Matching a target effective hole mass within crystals of three elements

The aim is to identify, among 8 crystals of three elements, a crystal with an effective hole mass of 0.258 mₑ within 0.040 mₑ, calculating the effective hole mass of one candidate after another with mBJ in VASP. The crystal structures used here had been relaxed beforehand with PBEsol.

Earlier calculations give the minimum direct gap of each candidate, as listed in the table below.

| candidate | minimum direct gap (eV) |
|---|---|
| LiBeSb (P4/nmm) | 1.09 |
| LuTlTe2 (I4/mcm) | 1.47 |
| MgBeSe2 (P3m1) | 3.82 |
| Cd4Te3Se (P-43m) | 1.71 |
| Al5InSb6 (Pm) | 1.65 |
| TiSi4C5 (R3m) | 1.83 |
| Hf5GeN8 (Pm) | 2.33 |
| YAlN2 (P-4m2) | 3.21 |

Within crystals of three elements, previous results suggest that a larger minimum direct gap usually comes with a larger effective hole mass, so the minimum direct gap serves as a guide.

The crystal YAlN2 comes first, and its effective hole mass turns out to be 1.270 mₑ. That is too high, so a crystal with a smaller minimum direct gap is chosen next: TiSi4C5, whose minimum direct gap is 1.83 eV. It gives 0.786 mₑ. Since the result lies above the target, the next candidate should have a smaller minimum direct gap. The crystal LiBeSb, with 1.09 eV, gives 0.257 mₑ. The value is close enough to the target of 0.258 mₑ, so the search ends with this crystal.